**Finding the share of Si replaced by Ge that gives Si3N4 (P6_3/m) a set formation energy**

The share of Si replaced by Ge is sought at which the formation energy of Si3N4 (P6_3/m) comes to -0.3450 eV/atom (tolerance 0.0500 eV/atom). Method: PET-OMat-S+D3(BJ) in UPET 0.3.1. Runs are possible only at 0, 33.3, 50, 83.3 and 100 %.

Start at 100 %, which gives -0.2014 eV/atom. With the extreme setting the value is too high, which leaves settings on one side only. 50 % comes next and gives -0.7250 eV/atom. A straight line through the last two runs reaches the target near 86 %. The nearest available setting, 83.3 %, gives -0.3703 eV/atom. This lies within the tolerance. Done after three runs.